Exercise: adjusting the pressure to set the maximum zone-centre phonon frequency without LO shift of Ca2ZrSnO6 (Fm-3m)

We look for the pressure that brings the maximum zone-centre phonon frequency without LO shift of Ca2ZrSnO6 (Fm-3m) to 912 cm⁻¹, with a tolerance of 7 cm⁻¹, using PBEsol calculations in Quantum ESPRESSO. The set of available settings is limited to 0, 5, 10, 15 and 20 GPa.

We start at 20 GPa, which gives 1006 cm⁻¹. At the extreme setting the value is too high. With no setting further out to try, the search has to continue on the opposite side, and 15 GPa is the next candidate. Its result is 975 cm⁻¹.

A straight line through the last two runs reaches the target at about 4.8 GPa. The nearest available setting is 5 GPa, which gives 907 cm⁻¹. That is within the tolerance, so the search finishes after three runs.